**Tuning the lattice parameter a of Ni3Ge (Cu3Au type) through the pressure**

This section searches for the pressure at which Ni3Ge (Cu3Au type) has a lattice parameter a of 3.5043 Å, within 0.0020 Å. The runs use PBEsol in VASP. At present, the runs are limited to 0, 2, 4, 6 and 8 GPa.

Starting at 2 GPa gives a value of 3.5153 Å. So far the result is too high, and pressure usually shortens the lattice parameters. This points to 6 GPa as the next setting. It gives 3.4955 Å.

By a linear estimate from the last two runs, the target lies at about 4.2 GPa. Running at 4 GPa, the nearest available setting, gives 3.5052 Å. With the target of 3.5043 Å met within the tolerance, the search ends.

All runs from the description above are collected here in the order of execution.

| pressure (GPa) | a (Å) |
|---|---|
| 2 | 3.5153 |
| 6 | 3.4955 |
| 4 | 3.5052 |